**Finding the pressure that gives ScTaO4 (P-4m2) a chosen volume per atom**

Using LDA in GPAW, we look for the pressure that brings the volume per atom of ScTaO4 (P-4m2) to 9.734 Å³, within 0.020 Å³. The runs can only be made at the following settings: 0, 2.5, 5, 7.5 and 10 GPa.

At 10 GPa, the first run gives a value of 9.632 Å³. We know that pressure lowers the volume per atom. With the current value too low, this points to 5 GPa as the next setting, which gives 9.827 Å³. From the last two runs, a linear estimate gives about 7.4 GPa. The run at 7.5 GPa, the nearest setting available, yields 9.727 Å³. Since this is close enough to 9.734 Å³, the search is complete.